Using the unnamed code with r2SCAN, we search for the share of Ga replaced by B at which the mean nearest-neighbour distance of ScAlGa2N4 (P3m1) comes to 1.87 Å within 0.01 Å. Runs are only possible at the following settings: 0, 16.7, 66.7, 83.3 and 100 %.

The first run, at 66.7 %, gives 1.73 Å.

The result lies below the target. To learn which way to go, we add a run at 83.3 %, which gives 1.70 Å.

That step led away from the target. Trying 16.7 %, on the opposite side, gives 1.87 Å.

This meets the tolerance, and the search ends here, having taken three runs in total.